The task is to find, among 11 crystals that contain sodium, one whose mean nearest-neighbour distance equals 1.847 Å to within 0.040 Å. Candidates are calculated one after another with optB88-vdW, using SIESTA 5.4.2.

For each candidate, the mean atomic mass is available in advance, as shown here.

```json
[
  {"candidate": "NaNbSe2", "structure": "P6_3/mmc", "mean atomic mass (u)": 68},
  {"candidate": "NaSb", "structure": "P6_3/mmc", "mean atomic mass (u)": 72},
  {"candidate": "K3NaS2O8", "structure": "P-3m1", "mean atomic mass (u)": 24},
  {"candidate": "NaYAsBr", "structure": "P4/mmm", "mean atomic mass (u)": 67},
  {"candidate": "NaLuO2", "structure": "I4_1/amd", "mean atomic mass (u)": 57},
  {"candidate": "Na2O", "structure": "Pn-3m", "mean atomic mass (u)": 21},
  {"candidate": "Na4Au2SbAs", "structure": "Amm2", "mean atomic mass (u)": 85},
  {"candidate": "Na2SnCl6", "structure": "Fm-3m", "mean atomic mass (u)": 42},
  {"candidate": "Na4WMoO8", "structure": "F-43m", "mean atomic mass (u)": 36},
  {"candidate": "Na3Sb", "structure": "P6_3/mmc", "mean atomic mass (u)": 48},
  {"candidate": "Na2WO4", "structure": "spinel", "mean atomic mass (u)": 42}
]
```

In crystals that contain sodium, as earlier calculations show, a higher mean atomic mass mostly coincides with a larger mean nearest-neighbour distance. The search takes this tendency as its guide.

The first calculation, for Na4WMoO8, yields 1.970 Å. With the value above the target, K3NaS2O8 is chosen for its lower mean atomic mass of 24 u. Its result is 1.821 Å. This crystal fulfils the requirement, and no further candidates need to be examined.